Controlling the strain normal to the plane of ZrTiPb2O6 (Pmm2) with the biaxial strain in the (100) plane: a worked exercise

We want the biaxial strain in the (100) plane at which ZrTiPb2O6 (Pmm2) has a strain normal to the plane of -0.71 %. A deviation of up to 0.08 % is acceptable. The calculations use LDA in CP2K. The allowed settings are -1, -0.5, +0.5 and +1 %, and no others.

At -1 %, the calculation gives 0.78 %. The value so far is too high. We know that a crystal that is stretched in a plane usually gets thinner across it. This tells us which side to search. The next setting is +0.5 %, and it gives -0.38 %.

From the last two points, a straight line predicts the target at roughly +0.93 %. We choose +1 %, which is closest. The result is -0.76 %. This lies within the tolerance, so we are done.